### Search among crystals that contain manganese for a given density

Task: among 12 crystals that contain manganese, find one with a density of 4.03 g/cm³ (tolerance 0.20 g/cm³). Method: PBEsol, in VASP, one candidate per run. The mean atomic mass of each candidate is already known:

| candidate | structure | mean atomic mass (u) |
|---|---|---|
| LaMnO3 | R-3 | 48 |
| MnFe2CuGe2 | P3m1 | 63 |
| MnIn2O4 | spinel | 50 |
| YMn2Si2 | I4/mmm | 51 |
| Mn3CuC | Pm-3m | 48 |
| MnCoAs2P2 | P2/m | 54 |
| Ti2Mn3NiO8 | R-3m | 32 |
| CsRbMnF6 | F-43m | 43 |
| MnCoNi3Pd3 | P-4m2 | 76 |
| MnCu3 | Cu3Au type | 61 |
| MnFe2Ni6Pd3 | Pmm2 | 70 |
| LiMnAgS2 | I-4m2 | 47 |

Trend for crystals that contain manganese from earlier results: higher mean atomic mass, mostly higher density. The candidates are chosen accordingly.

For MnCu3, the first candidate, the density is 8.49 g/cm³. The result exceeds the target. Next: CsRbMnF6, whose mean atomic mass is lower (43 u). Result: 3.92 g/cm³. The target is 4.03 g/cm³, and this crystal meets it. Total: two runs.